To find which of 12 crystals that contain antimony has a transverse speed of sound of 2.42 km/s, within 0.04 km/s, we run PET-OMAD-S calculations in UPET on one candidate at a time. We already have the mean atomic mass for all of them, as listed below.

<table>
<tr><th>candidate</th><th>structure</th><th>mean atomic mass (u)</th></tr>
<tr><td>Ca4In4Sb3As</td><td>R3m</td><td>88.32</td></tr>
<tr><td>Al3Ga3Sb5As</td><td>P3m1</td><td>81.15</td></tr>
<tr><td>Al2GaInSb3As</td><td>Pm</td><td>84.84</td></tr>
<tr><td>Ga4In2SbAs3P2</td><td>P1</td><td>76.42</td></tr>
<tr><td>Al2In2Sb3As</td><td>Amm2</td><td>90.48</td></tr>
<tr><td>Al2GaSb2As</td><td>P3m1</td><td>73.69</td></tr>
<tr><td>MgPtSb</td><td>half-Heusler</td><td>113.72</td></tr>
<tr><td>Al6SbAsP4</td><td>C222</td><td>40.21</td></tr>
<tr><td>Al6Sb3AsP2</td><td>Pmm2</td><td>55.34</td></tr>
<tr><td>Al6SbAs2P3</td><td>P3m1</td><td>43.87</td></tr>
<tr><td>Al2GaInB2Sb6</td><td>C2</td><td>82.56</td></tr>
<tr><td>Al3Sb2P</td><td>P3m1</td><td>59.24</td></tr>
</table>

Among crystals that contain antimony, a higher mean atomic mass mostly goes with a lower transverse speed of sound, according to earlier results. This helps us choose.

The first candidate is Ga4In2SbAs3P2, with a transverse speed of sound of 2.47 km/s. The result is above the target, so we move to a higher mean atomic mass. The crystal Al3Ga3Sb5As, at 81.15 u, gives 2.40 km/s. This crystal meets the target within the tolerance, and the search ends after two runs.